## Finding the share of Ti replaced by Zr that gives HfTi3NbN5 (Imm2) the right maximum zone-centre vibration frequency

Calculations with MACE-MPA-0 in MACE 0.3.16 are used to track down the share of Ti replaced by Zr at which the maximum zone-centre vibration frequency of HfTi3NbN5 (Imm2) comes to 543 cm⁻¹, allowing a margin of 4 cm⁻¹. Because runs can only be performed at 0, 33.3, 66.7 and 100 %, the question comes down to choosing among these settings.

At 100 %, the opening run comes out at 476 cm⁻¹.

The search began at the edge of the range, where the result turned out too low. That narrowed the options to settings on one side only, and the following run, with 33.3 %, gives 543 cm⁻¹. That is within the tolerance, so the search ends there, after two runs.